The mean nearest-neighbour distance of PdPtSiGe (Pm) depends on the biaxial strain in the (001) plane. We look for the biaxial strain in the (001) plane at which it equals 2.4624 Å, within 0.0004 Å. All runs use PBEsol in GPAW. The allowed settings are 0, +0.5, +1 and +1.5 %, and no others.

We begin at 0 %. The result is 2.4596 Å.

We have a value that is too low. It is known that stretching a crystal usually moves its atoms apart. That points the search toward +0.5 %. With +0.5 % we obtain 2.4625 Å.

The result agrees with the target 2.4624 Å within the tolerance. We stop after two runs.